The question is at which strain along [100] under uniaxial stress the volume per atom of HfO2 (Pca2_1) reaches 11.28 Å³, within 0.01 Å³. I approached it with PET-MAD-S 1.6 calculations in UPET. Runs are possible at -2, -1, 0, +1 and +2 % and at no other settings.

At +1 %, the calculation gives 11.21 Å³.

At this point the result is too low. It is known that stretching a crystal usually gives it more volume, so the search moves to +2 %. This gives 11.27 Å³.

This agrees with 11.28 Å³ within the tolerance, so no further runs are needed.